For HfNbC2 (P4/mmm), the question is which biaxial strain in the (100) plane gives a Fermi velocity of 6.874 ×10⁵ m/s within 0.020 ×10⁵ m/s. Each run is a PBE calculation in GPAW 26.7.0. Calculations are available only at -1.6, -0.8, 0, +0.8 and +1.6 %.

At 0 %, the starting point, the result is 7.014 ×10⁵ m/s. Too high so far. A second run at +0.8 % fixes the direction and gives 6.912 ×10⁵ m/s. Since the last step fell short in the right direction, the search moves on to +1.6 %. The result is 6.820 ×10⁵ m/s. The search ends without a setting that satisfies the tolerance. The results for the neighbours +0.8 % and +1.6 % lie on either side of 6.874 ×10⁵ m/s. The better of the two is +0.8 %, at 6.912 ×10⁵ m/s. Linear interpolation between them suggests a setting of about +1.13 %.